### Which crystal to pick among crystals of space group P4mm that contain silver for a target transverse speed of sound

The goal here is to find, among 8 crystals of space group P4mm that contain silver, one with a transverse speed of sound of 2.48 km/s, within 0.04 km/s. Candidates were calculated one after another with PET-OMat-S in UPET. Below are the candidates with their mean atomic mass, a property known in advance.

\begin{tabular}{lr}
\hline
candidate & mean atomic mass (u) \\
\hline
CuAgIrRu & 116 \\
GaCoAgAu & 108 \\
Al3NiAgIr & 73 \\
TiCoAg2 & 81 \\
Zr2Ti2CuAg & 75 \\
Co2NiAg & 71 \\
NaYInAg & 84 \\
Ti2CuAg & 67 \\
\hline
\end{tabular}

For crystals of space group P4mm that contain silver, previous calculations suggest a simple rule: where the mean atomic mass is higher, the transverse speed of sound is mostly lower. The next candidate is picked accordingly.

1. Starting with TiCoAg2, the calculated transverse speed of sound is 2.04 km/s.
2. Below the target, so the search turns to a lower mean atomic mass. For Ti2CuAg, with a mean atomic mass of 67 u, the result is 2.65 km/s.
3. Drawing a straight line through the two most recent results gives a mean atomic mass of roughly 71 u. Among those left, Co2NiAg (71 u) is nearest, and its result is 2.50 km/s.

That settles it. This crystal is the one looked for, after three runs in total.